### Search over biaxial strain in the (010) plane for a chosen in-plane stress of TaNbAl2O8 (Cm)

Question: at which biaxial strain in the (010) plane does the in-plane stress of TaNbAl2O8 (Cm) reach −4.8 GPa, within 0.8 GPa? I answer it with PBE calculations in GPAW. My calculations are restricted to -2.4, -1.2, +1.2 and +2.4 %, so the answer has to come from those runs.

Starting point: +2.4 %, giving 7.4 GPa. The last result is too high, and more stretching needs more tensile stress. I therefore chose −1.2 % as the next setting. Result: −4.5 GPa. −1.2 % meets the target: −4.5 GPa, after two runs.